# Finding the biaxial strain in the (0001) plane that gives MgSnN2 (P3m1) the wanted mean nearest-neighbour distance

The goal is to find the biaxial strain in the (0001) plane at which the mean nearest-neighbour distance for MgSnN2 (P3m1) comes to 2.055 Å, within 0.002 Å. I ran PBE calculations in VASP 6.6.1 at several settings. Only -3, -2, -1 and 0 % are available as settings for the runs, so intermediate values can't be checked directly.

I started at -3 % and got 2.042 Å. The value so far is too low. Since stretching a crystal usually moves its atoms apart, the next setting to try is -2 %, which gave 2.050 Å. From the last two runs, a linear estimate gives about -1.4 %. The next run is at -1 %, the closest setting available, and it gives 2.058 Å. The target of 2.055 Å falls between the results for -2 % and -1 %, two neighbouring settings, yet neither one is close enough. -1 % comes nearest at 2.058 Å. Interpolating linearly between them puts the target at roughly -1.4 %.